# Searching crystals that contain aluminium for a target Debye temperature

Among 11 crystals that contain aluminium, one with a Debye temperature of 477 K is sought. The tolerance is 10 K. Candidates are calculated one after the other with SevenNet-l3i5 in SevenNet.

Known values of the mean atomic mass for the candidates are these.

```json
[
  {"candidate": "YAlSi2O7", "structure": "C2", "mean atomic mass (u)": 25.82},
  {"candidate": "LaYAl2O6", "structure": "P-3m1", "mean atomic mass (u)": 37.78},
  {"candidate": "La2YAlO6", "structure": "R-3", "mean atomic mass (u)": 48.97},
  {"candidate": "AlIn3Bi4", "structure": "P-43m", "mean atomic mass (u)": 150.92},
  {"candidate": "Al3NiRhRu", "structure": "P4mm", "mean atomic mass (u)": 57.27},
  {"candidate": "Sc2AlGaN4", "structure": "Cm", "mean atomic mass (u)": 30.33},
  {"candidate": "Al8As7P", "structure": "P3m1", "mean atomic mass (u)": 48.21},
  {"candidate": "Al2SbAs", "structure": "P-4m2", "mean atomic mass (u)": 62.66},
  {"candidate": "LuAl3O6", "structure": "R3", "mean atomic mass (u)": 35.19},
  {"candidate": "Al2CoRu", "structure": "P4/mmm", "mean atomic mass (u)": 53.49},
  {"candidate": "AlW4S8", "structure": "F-43m", "mean atomic mass (u)": 78.37}
]
```

Earlier results for crystals that contain aluminium show a trend. Those with a higher mean atomic mass mostly have a lower Debye temperature. This guides the choice. The rule applies only to crystals that contain aluminium.

The first candidate is YAlSi2O7. Its Debye temperature comes out at 634 K. The result is too high. Next comes Al3NiRhRu, with a higher mean atomic mass of 57.27 u. Its value is 393 K. Drawn straight through the last two results, the line meets the target near 46.31 u in mean atomic mass. Al8As7P comes nearest of the rest, at 48.21 u. The value is 354 K. The value for Al8As7P lies further off than before. Other things besides the mean atomic mass matter. The search proceeds. With the last result too low, Sc2AlGaN4 follows (mean atomic mass 30.33 u, which is lower), and it gives 712 K. A linear estimate from the last two results points to a mean atomic mass near 42.07 u. The closest candidate left is LaYAl2O6, with 37.78 u. Its result is 474 K. That is the crystal looked for. No further candidates are needed.